## Share of Hf replaced by Ti and the volume per atom of Hf (hcp)

At which share of Hf replaced by Ti does the volume per atom of Hf (hcp) reach 17.390 Å³, within 0.300 Å³? This is answered by calculations with PET-MAD-S 1.6 in UPET 0.3.1. The setting can take only the values 0, 25, 50, 75 and 100 %, and each run uses one of these.

A first calculation at 75 % gives 18.829 Å³.

The target is lower than this. A second run, at 100 %, is needed to see in which direction to proceed, and it gives 17.449 Å³. This is within the tolerance, so the search ends.